**Screening crystals that contain zirconium for a wanted formation energy**

Goal: find, among 14 crystals that contain zirconium, a crystal whose formation energy is −2.390 eV/atom give or take 0.100 eV/atom. Method: PBE, code: CP2K, one crystal per run.

From earlier calculations we already know the mean nearest-neighbour distance of every candidate. Here they are:

| candidate | mean nearest-neighbour distance (Å) |
|---|---|
| BaSr3Zr4O12 (Pm) | 2.216 |
| ZrSnPb2O6 (I4mm) | 2.174 |
| ZrTa3Si4 (Pmm2) | 2.639 |
| ZrTaSiGe (Pmn2_1) | 2.655 |
| ZrPbSeO2 (P4/mmm) | 2.405 |
| Sr2ZrHfO6 (I4/m) | 2.196 |
| BaSrZrPbO6 (F-43m) | 2.287 |
| ZrMoS5 (I4mm) | 2.303 |
| Zr2SiO3 (P-6m2) | 2.299 |
| ZrHfO4 (Pmmn) | 2.069 |
| Li2ZrAlBO6 (R3m) | 1.741 |
| ZrTiC2 (P-6m2) | 2.121 |
| ZrWGe2 (Immm) | 2.650 |
| ZrHfSe2S2 (P1) | 2.435 |

For crystals that contain zirconium, earlier results show a formation energy that is mostly higher where the mean nearest-neighbour distance is larger. We let this guide which candidate to try.

1. The first candidate is Zr2SiO3. Its formation energy comes out as −1.858 eV/atom.
2. Too high. The next candidate is Sr2ZrHfO6, with a smaller mean nearest-neighbour distance of 2.196 Å, and it gives −3.369 eV/atom.
3. A linear estimate from the last two results points to a mean nearest-neighbour distance of about 2.263 Å. The closest remaining candidate is BaSrZrPbO6, at 2.287 Å. It gives −2.457 eV/atom.

That is within the tolerance, so this is the crystal we were looking for.